We search 10 crystals that contain cobalt for an elastic constant C11 of 358 GPa, within 9 GPa. One candidate is calculated at a time, with PBEsol in VASP. For each candidate, the volume per atom is known from earlier calculations. The table shows these values.

| candidate | structure | volume per atom (Å³) |
|---|---|---|
| FeCoNi | I4mm | 10.646 |
| Co3Ni | P4/mmm | 10.360 |
| LaCo2Si2 | I4/mmm | 15.566 |
| Ba2CoWO6 | Fm-3m | 12.902 |
| Al4CoPtRu2 | P4/mmm | 12.967 |
| LuCo3B2 | P6/mmm | 10.286 |
| TiCo2Sn | Heusler | 13.525 |
| CoAg | CsCl type | 13.605 |
| ZrCoP | half-Heusler | 14.946 |
| TaCo2Ag | P4/mmm | 13.096 |

For crystals that contain cobalt, earlier results link the two properties. Those with a larger volume per atom mostly have a lower elastic constant C11. The next candidate is chosen on this basis.

The first candidate is ZrCoP. Its elastic constant C11 comes out as 320 GPa.

This is too low. So a crystal with a smaller volume per atom is next: CoAg, with 13.605 Å³. It gives 147 GPa.

The result for CoAg does not follow the rule of thumb. So volume per atom does not explain everything. The search continues. With the value too low, LuCo3B2 comes next for its smaller volume per atom of 10.286 Å³, and it gives 424 GPa.

The last two results give a linear estimate: a volume per atom of about 11.077 Å³. Of the candidates left, FeCoNi is closest, at 10.646 Å³. It gives 355 GPa.

The search is complete. This is the crystal it was looking for.